Question: at which share of N replaced by As does the mean nearest-neighbour distance of GaN (wurtzite) reach 2.013 Å, within 0.020 Å? Answered by calculations with PET-OMat-S in UPET. Restriction: the setting is limited to 0, 12.5, 50, 87.5 and 100 %.

First result, at 100 %, is 2.489 Å. Since the first run already sat at an end of the range and came out too high, every remaining candidate lies on one side of it. Next: 87.5 %. Result: 2.324 Å. The linear estimate is about 64 %, and the nearest setting available is 50 %. It gives 2.127 Å. Estimate (straight line, last two runs): 28 %. Available setting closest to it: 12.5 %, with 2.007 Å. That meets the target of 2.013 Å within the tolerance, so no further run is needed.